At which biaxial strain in the (0001) plane does the volume per atom of Ba3ZrRu2O9 (P6_3/mmc) reach 13.44 Å³, within 0.03 Å³? PBEsol calculations in Quantum ESPRESSO answer this. Calculations are available only at the following settings: -3.6, -2.4, -1.2 and 0 %.

The run at 0 % comes first and gives 13.64 Å³.
It is known that stretching a crystal usually gives it more volume. As the value is too high, the search moves to -2.4 % and obtains 13.22 Å³.
By a linear estimate, the target lies at about -1.1 %. The next run uses the nearest available setting, -1.2 %, and gives 13.43 Å³.
The result meets the target of 13.44 Å³ within the tolerance, so no further run is needed. The search took three runs.